Here is a search problem. For TiNiSi2Ge2 (C2), at which pressure does the lattice parameter a come to 4.74 Å within 0.01 Å? The runs use PBEsol in VASP 6.6.1. For this exercise, a calculation can be done at 0, 5, 10 and 20 GPa, but not in between or beyond these values.

As a starting point we take 0 GPa, which gives 4.84 Å. The value so far is too high. Since pressure usually shortens the lattice parameters, the next setting should be 5 GPa. It gives 4.75 Å. That is close enough to the target of 4.74 Å, and we can stop.